A search among crystals of space group P-6m2 that contain boron for a prescribed volume per atom

This study searches 12 crystals of space group P-6m2 that contain boron for a volume per atom of 13.43 Å³ within 0.20 Å³. Each candidate is evaluated in turn with MACE-MPA-0 as implemented in MACE 0.3.16. Known values of the mean atomic mass for all candidates are summarised as follows.

| candidate | mean atomic mass (u) |
|---|---|
| FeBC | 26.2 |
| CoBC | 27.3 |
| LaDyRu6BC3 | 79.6 |
| LiCo6B4 | 36.7 |
| AlCu2BC2 | 31.5 |
| WMoB4 | 53.8 |
| TaVBe2B2 | 45.3 |
| Na2AlBC2 | 18.0 |
| TaVB2 | 63.4 |
| VReB4 | 46.7 |
| ScTaBO | 63.2 |
| GaIn2BTe6 | 107.6 |

Among crystals of space group P-6m2 that contain boron, previous calculations show that a higher mean atomic mass generally accompanies a larger volume per atom. The selection is informed by this correlation.

The first candidate, Na2AlBC2, gives a volume per atom of 12.42 Å³. As this falls short of the target, a crystal with a higher mean atomic mass is chosen next: FeBC, with 26.2 u, which gives 8.08 Å³. With FeBC, the result diverges from the target despite the rule of thumb, suggesting that factors other than the mean atomic mass also play a role. The search goes on. With the value too low, a higher mean atomic mass is sought, and VReB4 (46.7 u) is selected. It returns 8.87 Å³. With the value too low, a higher mean atomic mass is sought, and TaVB2 (63.4 u) is selected. It returns 13.31 Å³. The target is reproduced within the tolerance, and this crystal is accordingly selected.